The in-plane stress of MgZn3Se3S (Pm) was calculated with VASP at the LDA level for several values of the biaxial strain in the (001) plane, until a value of 1.3 GPa was reached within 0.2 GPa. The available settings are restricted to -2, -1, +1 and +2 %.

At -1 %, a value of -0.8 GPa was obtained.

The value obtained so far was too low. Since more stretching needs more tensile stress, the search moved to +1 %, which gave 0.7 GPa.

The target is reached at about +1.8 % according to a straight line through the last two results. At +2 %, the closest available setting, 1.4 GPa was found.

This is within the tolerance, and the search was therefore ended.

The table below gives all of the preceding runs, arranged in the order of their execution.

```json
[
  {"strain (%)": -1, "in-plane stress (GPa)": -0.8},
  {"strain (%)": 1, "in-plane stress (GPa)": 0.7},
  {"strain (%)": 2, "in-plane stress (GPa)": 1.4}
]
```